The question is at which biaxial strain in the (110) plane the mean nearest-neighbour distance of Lu3InC (Pm-3m) reaches 2.5848 Å, to within 0.0010 Å. Calculations with VASP 6.6.1 at the r2SCAN level are used to answer it. Calculations are, however, available only at -0.8, 0, +0.8 and +1.6 %, so the answer must be drawn from these settings alone.

We begin at 0 %, which gives 2.5805 Å. Because stretching a crystal usually moves its atoms apart, a value that is too low indicates which side of the range to explore. The next run, at +1.6 %, yields 2.5909 Å. On a linear estimate, the target should be met at approximately +0.66 %. The closest setting on offer is +0.8 %, and there the result is 2.5855 Å. The target of 2.5848 Å is thereby met to within the tolerance, and the search stops here.